The question now is which of 13 crystals of the Cu3Au type has a density of 5.085 g/cm³, to within 0.500 g/cm³. I calculate the density with PBEsol in CP2K 2026.2, one candidate at a time.

Each candidate comes with a known mean atomic mass, given in this table.

\begin{tabular}{lr}
\hline
candidate & mean atomic mass (u) \\
\hline
TiAl3 & 32.2 \\
HfRu3 & 120.4 \\
ZnPt3 & 162.7 \\
Ag3Sn & 110.6 \\
LaTl3 & 188.0 \\
La3Sn & 133.9 \\
YGa3 & 74.5 \\
ZrTi3 & 58.7 \\
Cu3Pd & 74.3 \\
In3Cu & 102.0 \\
VPt3 & 159.0 \\
Cu3Pt & 96.4 \\
GaNi3 & 61.5 \\
\hline
\end{tabular}

Earlier results for crystals of the Cu3Au type show that those with a higher mean atomic mass mostly have a higher density. I use this to guide my choice.

For La3Sn, the first candidate, I find 7.010 g/cm³. That is too high, so I turn to a crystal with a lower mean atomic mass: HfRu3, at 120.4 u. It gives 13.390 g/cm³. The rule of thumb does not hold for HfRu3, whose result moved away from the target. Evidently the mean atomic mass is not everything. The search goes on. Since the value lies above the target, I choose a crystal with a lower mean atomic mass. This is ZrTi3 (58.7 u), which gives 5.379 g/cm³. The result lies within the tolerance of the target, which makes this the crystal I wanted.